# Screening crystals that contain sulfur for a target band gap

Which of 10 crystals that contain sulfur has a band gap of 0.70 eV, within 0.10 eV? The band gap is calculated for one candidate at a time with LDA in FLEUR. The structures used here are those obtained from an earlier relaxation with PBEsol.

Known values of mean atomic mass for the candidates are listed in the following table.

```
candidate	mean atomic mass (u)
Na4Mg2SeS3 (Fmm2)	32
CaSn3Se3S (Pm-3m)	83
Mg4Te2SeS (P-42m)	58
Pb5Se4S (R-3m)	138
Sn6SeS5 (P-3m1)	79
K2Li2SeS (Imma)	34
BaLi2S2 (P-3m1)	43
TiCu4S4 (I-42m)	48
Au2HgSnSe3S (Cm)	123
InS (Pnnm)	73
```

Earlier results for crystals that contain sulfur show that those with a higher mean atomic mass mostly have a smaller band gap. This relation guides the choice of the next candidate.

The first result, for Na4Mg2SeS3, is 2.42 eV. The value lies above the target. Moving to a higher mean atomic mass, the next choice is CaSn3Se3S (mean atomic mass: 83 u), with the result 0.00 eV. The straight line through the two most recent results reaches the target near a mean atomic mass of 68 u. InS, with 73 u, is the closest candidate left. Its result is 0.76 eV. Since the value is sufficiently close to the target of 0.70 eV, this is the crystal that was being looked for. The search required three runs.